# Search over biaxial strain in its plane for a prescribed film height of NbSn3S8 (single layer)

The aim here is to find the biaxial strain in its plane for which NbSn3S8 (single layer) has a film height of 2.938 Å, to within 0.005 Å. Calculations were carried out with the chgnet package at the CHGNet 0.3.0 level. Runs are available at -1, -0.5, 0, +0.5 and +1 % and at no other settings.

The initial setting of 0 % results in 2.979 Å.

As the result lies above the target and one point alone does not show which way to proceed, we tried +0.5 % next, obtaining 2.960 Å.

A straight line through the last two runs reaches the target at about +1.08 %. The nearest available setting is +1 %, which gives 2.938 Å.

This lies within the tolerance, and the search ends here.